## A mean nearest-neighbour distance to order: picking from crystals of space group Pm that contain carbon

Among 12 crystals of space group Pm that contain carbon, we look for one whose mean nearest-neighbour distance is 2.327 Å, give or take 0.020 Å, using PBEsol in the unnamed code to calculate one candidate after another.

The following table lists the known mean atomic mass of each candidate.

\begin{tabular}{lr}
\hline
candidate & mean atomic mass (u) \\
\hline
Si4GeC3 & 27.63 \\
Si4Ge3Sn3PbC5 & 59.60 \\
Ta2VCN2 & 75.48 \\
Si6SnC & 37.40 \\
GeSn2Pb4C & 143.86 \\
Sn2CN4 & 43.64 \\
Si7SnC8 & 25.71 \\
Si4Ge3Sn2Pb2C5 & 65.13 \\
Sn3C & 92.04 \\
Si7PbC8 & 31.24 \\
Cu2SeC2SN2 & 36.27 \\
TiTa2CN2 & 74.97 \\
\hline
\end{tabular}

The search is guided by earlier results for crystals of space group Pm that contain carbon, in which a higher mean atomic mass usually came with a larger mean nearest-neighbour distance.

For Si6SnC, the first candidate, the result is 2.159 Å.

The value is below the target, so the next choice is Si4Ge3Sn2Pb2C5, with a higher mean atomic mass of 65.13 u, and it gives 2.073 Å.

Here the rule of thumb fails: Si4Ge3Sn2Pb2C5 takes the result away from the target. Clearly the mean atomic mass is not the whole story, and the search goes on. Since the result is too low, the search turns to Sn3C, whose mean atomic mass is higher at 92.04 u. Its result is 2.338 Å.

This crystal meets the target, and the search stops here.